We look among 9 crystals of space group Imm2 for one with a Debye temperature of 242.95 K, within 10.00 K. The Debye temperature is calculated for one candidate at a time, with PBEsol in VASP 6.6.1.

The mean atomic mass is known for every candidate. It is listed below.

| candidate | mean atomic mass (u) |
|---|---|
| In2Se3 | 93.31 |
| Zn5Te2Se3 | 81.90 |
| AlGa2AsP2 | 50.55 |
| Ga2Se2S | 65.89 |
| MgZnHg3Te5 | 132.95 |
| Al2Ga2InP5 | 46.31 |
| In2Te3 | 122.49 |
| GaIn2AsP2 | 72.71 |
| In2S3 | 65.16 |

This trend holds for crystals of space group Imm2 in earlier results: a higher mean atomic mass mostly means a lower Debye temperature. It guides the next choice.

We start with In2Se3. It gives 170.33 K. Since the value is too low, we try GaIn2AsP2. Its mean atomic mass of 72.71 u is lower. The result is 306.51 K. Linear estimate: a mean atomic mass of about 82.32 u. Nearest remaining candidate: Zn5Te2Se3, at 81.90 u. Result: 251.16 K. The tolerance is met. The search is complete after three runs.